## Adjustment of the thickness of a film with (001) faces to reach a chosen electron affinity for MgC2 (I4/mmm)

This workflow searches for the thickness of a film with (001) faces that brings the electron affinity of MgC2 (I4/mmm) to 3.9 eV (tolerance 0.1 eV). Each run is an HSE06@PBE calculation in GPAW. The geometries used here were obtained from an earlier relaxation with PBE. The workflow supports runs at the following settings only: 5.6, 8.4, 11.3 and 14.1 Å.

The first run, at 8.4 Å, gives 3.7 eV. This is too low, and one run does not show which way to go, so a second run is made at 14.1 Å. It gives 4.2 eV.

With the target bracketed by 8.4 Å and 14.1 Å, the search continues at 11.3 Å. The result is 4.0 eV. At 11.3 Å the result, 4.0 eV, lies within tolerance of the target of 3.9 eV, and the search ends after three runs.